### Locating the biaxial strain in the (111) plane at which Cu3Pt (Cu3Au type) attains a target minimum optical phonon frequency

Using the unnamed code at the PBEsol level, we search for the biaxial strain in the (111) plane at which Cu3Pt (Cu3Au type) attains a minimum optical phonon frequency of 137.9 cm⁻¹, to within 0.5 cm⁻¹. No settings other than -0.75, 0, +0.75 and +1.5 % were included in the calculations.

The first calculation, at 0 %, gives 142.6 cm⁻¹. The value so far is above the target. To establish the direction of change, a second run is made at +1.5 %, returning 133.0 cm⁻¹. A linear estimate based on the last two runs places the target near +0.73 %. The closest setting available is +0.75 %, which yields 138.1 cm⁻¹. Agreement with 137.9 cm⁻¹ is thus achieved within the tolerance, concluding the search after three runs.